Which biaxial strain in the (100) plane gives Al2Ru (Fddd) a mean nearest-neighbour distance of 2.5291 Å within 0.0020 Å? Calculations with LDA in GPAW 26.7.0 answer this. Only -1, -0.5, 0, +0.5 and +1 % can be used as settings for the runs.

Starting from +0.5 % gives 2.5575 Å.

The search moves to 0 %, because the value is too high and stretching a crystal usually moves its atoms apart. The result there is 2.5483 Å.

A straight line through the two latest results crosses the target at roughly -1.04 %. With -1 % as the nearest available setting, the run gives 2.5304 Å.

With the result this close to 2.5291 Å, within the tolerance, no further runs are needed. The search took three runs.